Which of 9 crystals of three elements has a volume per atom of 29.3 Å³, within 0.6 Å³? This is answered by calculating the volume per atom of one candidate at a time, with CHGNet 0.3.0 in the chgnet package.

For every candidate, the mean atomic mass is already known. It is given in the following table.

| candidate | structure | mean atomic mass (u) |
|---|---|---|
| Ba2NF | P-3m1 | 76.9 |
| ZnHg3S4 | P-43m | 99.4 |
| Fe2PO5 | I4_1/amd | 27.8 |
| AlInAs2 | R3m | 72.9 |
| ZnPbTe2 | R-3m | 131.9 |
| PrRu3C2 | P6/mmm | 78.0 |
| BaTiO3 | P4mm | 46.6 |
| EuTiO3 | I4/mcm | 49.6 |
| TiTaAl8 | P2/m | 44.5 |

The choice of candidates is guided by earlier results for crystals of three elements. In these, a higher mean atomic mass has mostly come with a larger volume per atom.

For the first candidate, TiTaAl8, the calculation gives 16.6 Å³.

To bring the result up, the search picks a crystal with a higher mean atomic mass: ZnHg3S4 (99.4 u). It gives 25.3 Å³.

By a linear estimate from the last two results, the target corresponds to a mean atomic mass near 124.6 u. The closest remaining candidate is ZnPbTe2 (131.9 u), which yields 29.4 Å³.

It matches the target of 29.3 Å³, so the search ends here.